## Finding the biaxial strain in the (0001) plane that gives TaN (WC type) a target volume per atom

I wanted to find the biaxial strain in the (0001) plane at which TaN (WC type) has a volume per atom of 11.40 Å³, give or take 0.03 Å³, and used SevenNet-0 in SevenNet 0.13.0 to get there. I can only run the calculations at -1.5, 0, +1.5 and +3 %, so the answer has to come from one of those settings.

I started at 0 % and got 10.95 Å³. The current value is too low. I went to +3 % because stretching a crystal usually gives it more volume, and that run returned 11.41 Å³. That is within the tolerance, so I stopped there. Between the runs, an interpolation puts exactly 11.40 Å³ at about +2.93 %.